Finding the pressure that gives YAlO3 (cubic perovskite) a chosen mean nearest-neighbour distance

The task here is to find the pressure that brings the mean nearest-neighbour distance of YAlO3 (cubic perovskite) to 1.946 Å, with a tolerance of 0.003 Å. The answer comes from calculations with SevenNet-0+D3(BJ) using SevenNet. Calculations are available only at the following settings: 0, 5, 10, 15 and 20 GPa.

The search begins at 10 GPa, where the result is 1.970 Å. The value so far is too high. Since pressure usually brings the atoms closer together, the next setting should lie on the side this indicates, so we try 15 GPa. It gives 1.958 Å. A straight line through the last two runs reaches the target at about 20.0 GPa. The nearest available setting is 20 GPa, which gives 1.947 Å. The result lies within the tolerance, so no further runs are needed.